**Searching crystals that contain tin for a target minimum direct gap**

The aim is to find, among 11 crystals that contain tin, one whose minimum direct gap is 1.65 eV within 0.10 eV. Candidates are done one at a time, with SCAN in GPAW. The geometries come from an earlier relaxation with PBEsol. Known beforehand is the mean atomic mass of every candidate:

| candidate | mean atomic mass (u) |
|---|---|
| SiGeSn2O6 (R3) | 43.41 |
| NaSnAs (P6_3mc) | 72.21 |
| SnO2 (rutile) | 50.24 |
| TiNiSn (half-Heusler) | 75.09 |
| Si3SnO8 (P-4) | 27.58 |
| SnO2 (P6_222) | 50.24 |
| NaSnP (P6_3mc) | 57.56 |
| SnO2 (Imma) | 50.24 |
| Si2SnO6 (C2) | 30.10 |
| Si2GeSnO8 (P2) | 31.29 |
| Cu2ZnSnS4 (Pmn2_1) | 54.93 |

Earlier results for crystals that contain tin show that a higher mean atomic mass mostly goes with a smaller minimum direct gap. This guides the choice among the candidates.

Si2SnO6 goes first and gives 4.17 eV. The result is above the target, so a crystal with a higher mean atomic mass comes next. This is NaSnP, with 57.56 u. Its result is 1.65 eV. NaSnP meets the target with 1.65 eV. That took two runs.